This page records a search for the thickness of a film with (11-20) faces at which the work function of Zr2CS (P6_3/mmc) comes to 3.244 eV, with a tolerance of 0.040 eV. All runs use PBE in VASP 6.6.1. The set of possible runs is fixed: 3.4, 5.1, 6.8 and 8.6 Å.

The first run, at 3.4 Å, gives 3.987 eV. The first setting tried sits at the edge of the range, and the result was too high. Only settings on one side are left to try. 6.8 Å comes next and yields 3.346 eV. That was a move in the right direction, though not far enough, so we go on to 8.6 Å, which gives 3.226 eV. That is close enough to the target of 3.244 eV, and the search stops after three runs.